Goal: among 11 crystals of space group Amm2, find one whose band gap is 0.95 eV, allowing 0.10 eV either way. We run PBEsol in Quantum ESPRESSO 7.5 for one candidate at a time. We relaxed the structures with LDA first and then ran the calculations on them.

Here are the candidates with their known mean atomic mass:

| candidate | mean atomic mass (u) |
|---|---|
| Mg2HfPbO6 | 53.03 |
| Sr2HfPbO6 | 65.69 |
| NaLaZr2O6 | 44.03 |
| Cs2Nb2I3Br3 | 107.20 |
| YCuS2O8 | 28.71 |
| LiYS2O8 | 24.00 |
| YAuS2O8 | 39.83 |
| BaTiO3 | 46.64 |
| VSbO5 | 36.10 |
| YAgS2O8 | 32.41 |
| NbWB2 | 74.59 |

Earlier results for crystals of space group Amm2 show that those with a higher mean atomic mass mostly have a smaller band gap. We use that to pick the next candidate.

1. We start with Cs2Nb2I3Br3, which gives 0.69 eV.
2. Since that falls short, we go for a lower mean atomic mass. NbWB2, with a mean atomic mass of 74.59 u, gives 0.00 eV.
3. The result for NbWB2 went the wrong way, so the mean atomic mass alone does not decide it. We continue with the search. To bring the value up, we choose a crystal with a lower mean atomic mass, namely Mg2HfPbO6 (53.03 u). The result is 0.98 eV.

So this crystal matches within the tolerance, and the search stops here.